The question is which of 10 crystals of the NiAs type that contain hydrogen has a density of 12.7 g/cm³, within 0.4 g/cm³. The density is calculated for one candidate at a time with PBE in VASP.

For all candidates the mean atomic mass is available in advance. It is listed below.

```
candidate	mean atomic mass (u)
AlH	14.0
CsH	67.0
HgH	100.8
CaH	20.5
LiH	4.0
BeH	5.0
PtH	98.0
MgH	12.7
CdH	56.7
ErH	84.1
```

In earlier results for crystals of the NiAs type that contain hydrogen, the mean atomic mass and the density mostly rise together, a higher mean atomic mass corresponding to a higher density. This trend directs the search.

The first candidate is MgH, whose density comes out as 1.8 g/cm³. The value lies below the target. Choosing a higher mean atomic mass, the next candidate is PtH at 98.0 u, giving 17.6 g/cm³. A straight line through the two latest results reaches the target at a mean atomic mass near 71.5 u. With 67.0 u, CsH is the nearest remaining candidate and gives 3.3 g/cm³. A linear estimate from the last two results puts the target near a mean atomic mass of 87.4 u. The closest remaining candidate is ErH, with 84.1 u, which yields 9.2 g/cm³. The search ends without a match. Judging by the results so far and by the rule that guided the search, the wanted crystal should have a mean atomic mass between 84.1 u and 98.0 u, yet none of the untried candidates falls in that interval. The closest result was that of ErH, at 9.2 g/cm³.